The strain along [100] under uniaxial stress at which Ga3InSbP3 (Pmm2) reaches a target uniaxial stress

The question here is which strain along [100] under uniaxial stress gives Ga3InSbP3 (Pmm2) a uniaxial stress of -1.1 GPa, to within 0.2 GPa. Calculations with PBE, run in VASP 6.6.1, are used to answer it. Calculations are available only at the following settings: -2.4, -1.2, +1.2 and +2.4 %.

We begin at +1.2 %, which yields 1.1 GPa. The present result is too high, and more stretching needs more tensile stress. This points to -1.2 % as the next setting. There the value comes out at -1.2 GPa. The deviation from the target is now within the tolerance. The search therefore ends after two runs. Between the runs, an interpolation places the exact value of -1.1 GPa near -1.10 %.